Matching a wanted elastic constant C13 within a set of crystals that contain aluminium

The target is an elastic constant C13 of 45 GPa, within 2 GPa. There are 9 crystals that contain aluminium to choose from. Each is calculated in turn with PET-OMAD-S+D3(BJ) in UPET. For each candidate, earlier calculations provide the volume per atom. These values are given in the table.

| candidate | structure | volume per atom (Å³) |
|---|---|---|
| AlGa4Sb5 | R3m | 27.6 |
| Al4B3As6N | R3m | 16.5 |
| AlGa2As2P | P3m1 | 21.3 |
| Al5As2P3 | I-4m2 | 20.8 |
| GaAlN2 | P-4m2 | 10.7 |
| AlGa2P3 | I-4m2 | 19.7 |
| AlGaPN | P3m1 | 14.6 |
| AlAs | wurtzite | 22.2 |
| Al2AsP | R3m | 21.1 |

Among crystals that contain aluminium, a larger volume per atom mostly goes with a lower elastic constant C13. This follows from earlier results and guides the search.

The search begins with AlGa4Sb5. Its elastic constant C13 is 30 GPa.

This is too low, so the next candidate has a smaller volume per atom: AlAs, with 22.2 Å³. It gives 35 GPa.

The last two results, on a straight line, put the target near 11.4 Å³ in volume per atom. The nearest remaining candidate, GaAlN2 (10.7 Å³), gives 155 GPa.

A straight line through the last two results puts the target at a volume per atom of about 21.2 Å³. Of the candidates left, Al2AsP comes nearest, with 21.1 Å³. It gives 45 GPa.

This matches the target of 45 GPa. The search stops with this crystal.